**Which of the crystals of three elements has the wanted formation energy?**

We look for a formation energy of -1.68 eV/atom, to within 0.05 eV/atom, among 11 crystals of three elements, calculating the candidates one by one with LDA in CP2K.

For each candidate, the volume per atom is available from previous calculations and is listed below.

```
candidate	structure	volume per atom (Å³)
Ge2CO6	C2	10.60
Al8CoNi3	P4/mmm	14.27
Sn2Se3S	C2/m	23.90
SiGe2Sn	P3m1	23.89
AlInO3	R3c	9.96
CdSnO3	C2/m	13.41
Cd2AsCl	P3m1	27.82
KScTe2	R-3m	30.15
GaAlAs2	Pm	22.26
ZrMoS4	Pmmn	18.47
Ga7AsP6	R3m	20.05
```

Previous results for crystals of three elements point to a simple trend, in which those with a larger volume per atom mostly also have a higher formation energy. The choice of candidates follows this trend.

Our first choice is Sn2Se3S. Its formation energy is -0.36 eV/atom.

Too high, so we move to a smaller volume per atom and try CdSnO3 (13.41 Å³). Its result is -1.50 eV/atom.

A straight line through the last two results puts the target at a volume per atom of about 11.75 Å³. Of the candidates left, Ge2CO6 comes nearest (10.60 Å³), and it gives -1.66 eV/atom.

This crystal meets the target of -1.68 eV/atom within the tolerance, which ends the search after three runs.